### Matching a desired Debye temperature across crystals that contain vanadium

To find which of 14 crystals that contain vanadium reaches a Debye temperature of 524.56 K within 10.00 K, the candidates are calculated one after another with UPET 0.3.1 at the PET-OMat-S level. The table below lists the volume per atom of each candidate, taken from earlier calculations.

```
candidate             structure  volume per atom (Å³)
VFeNi3Pt3                 P-4m2                 13.15
VMn3Fe4Co4Si4             P-43m                 11.08
Hf3VO8                     Cmmm                 10.50
Ti2VCN2                  I4/mmm                  9.48
TiVW                       Imma                 16.11
VFeRu2                  Heusler                 13.44
TaVNi6                     Pmm2                 11.74
VAlO3          cubic perovskite                  9.65
VFeP               half-Heusler                 12.62
MgVAs2                 P6_3/mmc                 18.01
Ti3VW2N6                   Amm2                  9.64
V2ReW                   Heusler                 14.31
LaEuVPO8                  I-4m2                 14.60
HfVO4                        Pc                 10.91
```

For crystals that contain vanadium, earlier results show that the volume per atom and the Debye temperature mostly move in opposite directions, with a larger volume per atom usually coinciding with a lower Debye temperature, and the search made use of this.

1. The search starts with Ti3VW2N6, for which the calculation gives 643.88 K.
2. As the result exceeds the target, the search turns to a crystal with a larger volume per atom, namely TaVNi6 (11.74 Å³), and obtains 427.27 K.
3. Joining the last two results by a straight line suggests a volume per atom near 10.80 Å³. The nearest remaining candidate is HfVO4, with 10.91 Å³, for which the result is 528.55 K.

As this result meets the target within the tolerance, this crystal is the one being looked for, and the search was complete after three runs.